At which pressure does the maximum zone-centre phonon frequency without LO shift of BaTi2PbO6 (P4/mmm) reach 719.5 cm⁻¹, within 4.0 cm⁻¹? PBEsol calculations in VASP 6.6.1 answer this. No setting other than 0, 5, 10 and 15 GPa can be run.

Run one, at 0 GPa: 685.8 cm⁻¹. Starting from an end of the range gave a value that was too low. All remaining settings lie on one side, and 5 GPa is next. The result is 717.4 cm⁻¹. The result lies close enough to 719.5 cm⁻¹, within the tolerance, and the search is complete.